Which of the crystals of space group Fm-3m has the wanted electronic permittivity

Among 10 crystals of space group Fm-3m, we look for one with an electronic permittivity of 3.088, to within 0.100. Each candidate is calculated in turn with PBEsol, using the unnamed plane-wave code. From earlier calculations we already know the minimum direct gap of every candidate. They are collected here.

| candidate | minimum direct gap (eV) |
|---|---|
| Cs2ZrI6 | 1.7 |
| Cs2SnF6 | 5.8 |
| K2SiF6 | 7.5 |
| Cs2LiYCl6 | 4.8 |
| Li2PtH6 | 4.3 |
| Na6CdBr8 | 3.3 |
| Cs2SiF6 | 7.2 |
| K2NaAlF6 | 7.0 |
| Ba2TiPbO6 | 1.7 |
| Cs2GeF6 | 6.3 |

In earlier results for crystals of space group Fm-3m, the minimum direct gap and the electronic permittivity mostly move in opposite directions: a larger minimum direct gap tends to come with a lower electronic permittivity. This informs which candidate we take. The search begins with Cs2SiF6, whose electronic permittivity turns out to be 2.055. The result falls short of the target. Next comes Cs2SnF6, with a smaller minimum direct gap of 5.8 eV, and it gives 2.134. Too low. The next candidate, Li2PtH6, has a smaller minimum direct gap of 4.3 eV and gives 4.422. A straight line through the last two results puts the target at a minimum direct gap of about 5.2 eV. Of the remaining candidates, Cs2LiYCl6 comes nearest (4.8 eV), and it gives 3.068. This is the crystal we were looking for, and the search ends here.